### Selection of a crystal with a given defect formation energy from point defects in crystals that contain nitrogen

Among 10 point defects in crystals that contain nitrogen, a crystal with a defect formation energy of 9.374 eV (tolerance 0.200 eV) is sought. Each candidate is calculated separately with PBEsol in Quantum ESPRESSO.

Values of maximum shift of a host atom for all candidates are available from earlier calculations and are given in the table.

| candidate | crystal structure | defect | max. shift of a host atom (Å) |
|---|---|---|---|
| Cu3N | ReO3 type | Cu vacancy, cell of 31 atoms | 0.064 |
| Sc4InN5 | C2/m | Sc vacancy (site 2 of 2), cell of 29 atoms | 0.161 |
| Y2InN3 | I4/mmm | N vacancy (next to 4 In and 2 Y), cell of 29 atoms | 0.130 |
| ScIn3N4 | P4/mmm | In vacancy (site 2 of 2), −3% biaxial strain in the (001) plane, cell of 31 atoms | 0.153 |
| Zr2HfN3 | I4/mmm | N vacancy (next to 1 Hf and 5 Zr), cell of 29 atoms | 0.082 |
| Sc3AlN4 | Pmmm | Sc-on-Al antisite, +0.75% biaxial strain in the (100) plane, cell of 32 atoms | 0.072 |
| Y3Sc2GaN6 | P3m1 | Sc-on-Y antisite (site 3 of 3), cell of 36 atoms | 0.082 |
| YScInN3 | Imm2 | In vacancy, cell of 29 atoms | 0.153 |
| Zr3TiN4 | Pm-3m | Ti-on-Zr antisite, cell of 32 atoms | 0.056 |
| Ti5C2N3 | C2/m | C vacancy, cell of 29 atoms | 0.109 |

For point defects in crystals that contain nitrogen, earlier results indicate that maximum shift of a host atom and defect formation energy mostly rise together: a larger maximum shift of a host atom goes with a higher defect formation energy. This relation is used to select candidates. The first candidate is the Ti-on-Zr antisite in Zr3TiN4. Its defect formation energy is 0.270 eV. Below target. Selecting a larger maximum shift of a host atom: the Sc vacancy in Sc4InN5, maximum shift of a host atom 0.161 Å, result 9.463 eV. This crystal is the one sought, and the search ends.